**On the pressure required for a prescribed maximum zone-centre phonon frequency without LO shift of SiGe (zinc blende)**

This study seeks the pressure that brings the maximum zone-centre phonon frequency without LO shift of SiGe (zinc blende) to 426 cm⁻¹, within 1 cm⁻¹, by means of LDA calculations with the unnamed code. The set of settings at which runs were possible comprises 0, 1, 2, 3 and 4 GPa and no others.

A first calculation is made at 0 GPa, giving 412 cm⁻¹. A result that is too low at the outermost setting leaves only one direction open. The subsequent run therefore used 2 GPa, for which the value was 421 cm⁻¹. The straight line through the preceding two runs meets the target at roughly 3.1 GPa. At the nearest available setting, 3 GPa, the result is 425 cm⁻¹. The result agrees with the target of 426 cm⁻¹ within the tolerance, which concludes the search.

The table below lists each of the runs discussed, in the order of execution.

| pressure (GPa) | max. phonon at Γ, no LO shift (cm⁻¹) |
|---|---|
| 0 | 412 |
| 2 | 421 |
| 3 | 425 |